## Searching over the biaxial strain in the (001) plane to reach a target mean nearest-neighbour distance for AlGaAu (half-Heusler)

The task was to find the biaxial strain in the (001) plane that brought the mean nearest-neighbour distance of AlGaAu (half-Heusler) to 2.666 Å, within 0.001 Å. Each run was a SevenNet-0 calculation done in SevenNet. We could only run calculations at 0, +1.5, +3 and +4.5 %, so we limited the search to these settings.

We started at 0 % and got 2.652 Å. We were too low at this stage. Since stretching a crystal usually moves its atoms apart, we moved to +3 %, on the side that should correct this. That run gave 2.667 Å. Since this was close enough to the target of 2.666 Å, no further runs were needed.